HSE06 calculations in the unnamed plane-wave code, done one candidate at a time, are used to find which of 9 crystals that contain tungsten has a formation energy within 0.1000 eV/atom of -3.0309 eV/atom.

For each candidate, the mean nearest-neighbour distance is available from earlier calculations:

```
candidate        mean nearest-neighbour distance (Å)
NbAl2W5 (P-4m2)                                2.563
SrMnWO6 (P312)                                 1.964
WMo3 (Immm)                                    2.719
Al2W2S7O (Imm2)                                2.134
CuW (Pmma)                                     2.605
Hf3WO8 (Immm)                                  2.025
TaAl2W5 (P-4m2)                                2.567
ZrWO4 (Pc)                                     2.037
AlCu2W (P4/mmm)                                2.559
```

The choice is guided by earlier results for crystals that contain tungsten, in which a larger mean nearest-neighbour distance mostly goes with a higher formation energy.

We start with WMo3, which gives 0.0030 eV/atom. The result is too high. Going to a smaller mean nearest-neighbour distance leads us to Hf3WO8 (mean nearest-neighbour distance 2.025 Å), with a result of -3.0293 eV/atom. So Hf3WO8 is the crystal we were looking for, with a result of -3.0293 eV/atom.